Which of 16 crystals of space group P3m1 that contain phosphorus has a density of 2.082 g/cm³, within 0.200 g/cm³, is determined by calculating the density of one candidate at a time with PBE in VASP.

For each candidate, the mean atomic mass is known in advance. The values are as follows.

```
candidate   mean atomic mass (u)
Mg2PI                         52
SiSnP2                        52
AlGaInP3                      51
AlIn5P6                       66
AlIn5Sb4P2                    96
InB2PN2                       33
K2Sn2SbP                      78
In2PN                         69
HgSnPN                        91
Al5GaP6                       33
Na4PNF2                       22
MgGePN                        35
K2Mg2SbP                      47
Hg2PBr                       128
Al2Ga2PN3                     33
AlIn2SbP2                     73
```

Among crystals of space group P3m1 that contain phosphorus, a higher mean atomic mass has in earlier results mostly gone with a higher density, and the choice is made accordingly. The search begins with K2Sn2SbP, which gives 3.802 g/cm³. The result is too high. The next candidate therefore has a lower mean atomic mass: K2Mg2SbP, at 47 u, which gives 2.171 g/cm³. This meets the target within the tolerance, and the crystal sought is thus identified.